The question here concerns HgCdSe2 (P3m1): for what strain along [1-100] under uniaxial stress is its uniaxial stress equal to -0.713 GPa, within 0.080 GPa? I address it with optB88-vdW, as implemented in CP2K 2026.2. The available data are limited to the settings -2.4, -1.2, +1.2 and +2.4 %.

The first run, at -1.2 %, gives -0.359 GPa. The value so far is too high. Since more stretching needs more tensile stress, I move to -2.4 %, which gives -0.712 GPa. That is close enough to -0.713 GPa, and the search is complete.